We look for the share of Lu replaced by Ti that brings the Young's modulus of LuN (rock salt) to 391.60 GPa, with a tolerance of 5.00 GPa. Each run uses PBEsol in VASP. For this task, you pick your runs from 0, 25, 50, 75 and 100 % and from nothing else.

A first calculation at 50 % gives 418.65 GPa. The value is above the target. A single run gives no direction, so you try 75 % next and get 447.35 GPa. A straight line through the two latest points meets the target at roughly 26 %. At 25 %, the nearest setting, the result is 392.56 GPa. With this result the search is complete.